Among 11 crystals of two elements, the aim was a density of 5.432 g/cm³ to within 0.200 g/cm³. Each candidate was calculated in turn with r2SCAN in VASP 6.6.1.

For guidance, the mean atomic mass was already available for every candidate, as listed.

\begin{tabular}{lrr}
\hline
candidate & structure & mean atomic mass (u) \\
\hline
ClO & CsCl type & 25.72 \\
B2As3 & P-3m1 & 49.28 \\
Zn2Co & antifluorite & 63.23 \\
SnTe3 & Fm-3m & 125.38 \\
TiTe2 & fluorite & 101.02 \\
BiSe3 & Cu3Au type & 111.47 \\
KSc & P2\_13 & 42.03 \\
Al2Ru & Fddd & 51.68 \\
TaC & rock salt & 96.48 \\
Zr2B3 & P-3m1 & 42.98 \\
Al3O2 & P-3m1 & 22.59 \\
\hline
\end{tabular}

Among crystals of two elements, earlier results had shown that the density was mostly higher where the mean atomic mass was higher. We used this to pick candidates.

1. The density of Zn2Co, the first candidate, was 7.266 g/cm³.
2. Too high: the next choice was Zr2B3, whose mean atomic mass was lower at 42.98 u. The result was 5.235 g/cm³.

This crystal was the one sought, which ended the search.